This section finds the strain along [111] under uniaxial stress giving YPtBi (half-Heusler) a uniaxial stress of −0.912 GPa, within 0.200 GPa, using PET-MAD-S 1.6+D3(BJ) calculations in UPET 0.3.1. Calculations are available only at -2, -1, +1 and +2 %.

Starting value: 1.880 GPa at +2 %. +1 % is chosen next. The value so far is too high, and more stretching needs more tensile stress. The run with +1 % gives 0.958 GPa.

A linear estimate based on the last two runs gives −1.0 %. The closest available setting is −1 %. It yields −1.009 GPa. The result matches −0.912 GPa within the tolerance. The search ends after three runs.